The aim is to find, among 11 crystals of space group Pm-3m, one whose maximum zone-centre phonon frequency without LO shift comes to 233 cm⁻¹, within 20 cm⁻¹. I ran MACE-MPA-0 in MACE 0.3.16 for one candidate at a time. From earlier calculations I already have the volume per atom of every candidate. They are listed here:

| candidate | volume per atom (Å³) |
|---|---|
| Ba3PbS4 | 32.0 |
| Li3InB | 16.3 |
| Nb15Ga | 18.0 |
| Ni3HgC | 11.5 |
| Sr3SiO | 25.7 |
| Ca3GaO | 22.2 |
| Ba4Se3O | 34.1 |
| TiIn3N4 | 12.4 |
| LiNi3C | 10.6 |
| YSc3N | 19.8 |
| Ca3GeO | 21.9 |

I chose candidates using a trend from earlier results for crystals of space group Pm-3m. Within this group, a larger volume per atom is mostly accompanied by a lower maximum zone-centre phonon frequency without LO shift.

I started with Ca3GaO, whose maximum zone-centre phonon frequency without LO shift came out as 264 cm⁻¹. Too high. I picked Sr3SiO next, with a larger volume per atom of 25.7 Å³, and obtained 250 cm⁻¹. This crystal is the one I was looking for, so the search ends here.